We search among 10 crystals that contain molybdenum for one with a Sommerfeld coefficient of 1.45 mJ/(K²·mol of atoms) within 0.04 mJ/(K²·mol of atoms), computing one candidate after the other with PBEsol+DMFT in w2dynamics. Before these calculations, r2SCAN relaxes the crystal structures. DMFT describes the paramagnet at 600 K.

Earlier calculations give the maximum instantaneous d-shell moment of each candidate, as the following table lists.

```json
[
  {"candidate": "ZrMoN2", "structure": "P-6m2", "max. instantaneous moment of a d shell (μB)": 1.7},
  {"candidate": "AlMo3", "structure": "Pm-3n", "max. instantaneous moment of a d shell (μB)": 1.8},
  {"candidate": "TiAlWMo", "structure": "P4mm", "max. instantaneous moment of a d shell (μB)": 1.7},
  {"candidate": "ZrTa2MoSi2", "structure": "Fmm2", "max. instantaneous moment of a d shell (μB)": 1.8},
  {"candidate": "HfWMoN3", "structure": "Imm2", "max. instantaneous moment of a d shell (μB)": 1.7},
  {"candidate": "TaRh6Mo", "structure": "P-6m2", "max. instantaneous moment of a d shell (μB)": 1.8},
  {"candidate": "TaAlMoC", "structure": "P-6m2", "max. instantaneous moment of a d shell (μB)": 1.7},
  {"candidate": "Pd4Mo", "structure": "I4/m", "max. instantaneous moment of a d shell (μB)": 1.9},
  {"candidate": "MoGeO2", "structure": "R-3m", "max. instantaneous moment of a d shell (μB)": 1.6},
  {"candidate": "Mo2N", "structure": "P-31m", "max. instantaneous moment of a d shell (μB)": 1.8}
]
```

Earlier results for crystals that contain molybdenum show that those with a larger maximum instantaneous d-shell moment mostly have a larger Sommerfeld coefficient. We use this to guide the choice.

The search begins with Mo2N and obtains 1.88 mJ/(K²·mol of atoms). We need a smaller maximum instantaneous d-shell moment and take TiAlWMo, with 1.7 μB. It returns 1.46 mJ/(K²·mol of atoms). That matches the target 1.45 mJ/(K²·mol of atoms) within the tolerance, and the search stops at this crystal after two runs.